Entropy at 298 K of Sn (diamond) as a function of share of Sn replaced by Si

For Sn (diamond), I searched for the share of Sn replaced by Si that gives an entropy at 298 K of 23 J/(K·mol of atoms), within 1 J/(K·mol of atoms). The runs used PBEsol in VASP. Any run would have to use one of 0, 37.5, 50, 87.5 and 100 %.

At 50 %, the first result is 31 J/(K·mol of atoms).

That is too high. One run doesn't show which way to go, so I made a second one at 100 %. It gives 20 J/(K·mol of atoms).

A linear estimate through the last two runs points to about 86 %. 87.5 % is the nearest setting available, and it gives 23 J/(K·mol of atoms).

This one is within the tolerance. The search is finished.

For reference, this is the full list of runs in order.

| share replaced (%) | entropy at 298 K (J/(K·mol of atoms)) |
|---|---|
| 50 | 31 |
| 100 | 20 |
| 87.5 | 23 |